Calculations with Quantum ESPRESSO at the LDA level were used to find the biaxial strain in the (001) plane for which the density of Na3FeO4 (Pmn2_1) lies within 0.01 g/cm³ of 3.34 g/cm³. Only a fixed set of settings could be run, namely -0.8, 0, +0.8 and +1.6 %.

The starting point was 0 %, where the value came out as 3.30 g/cm³. It is known that stretching a crystal usually lowers its density. Because the current value was too low, this pointed to -0.8 % as the next setting, and the run there gave 3.33 g/cm³. With this value inside the tolerance, I ended the search, having made two runs.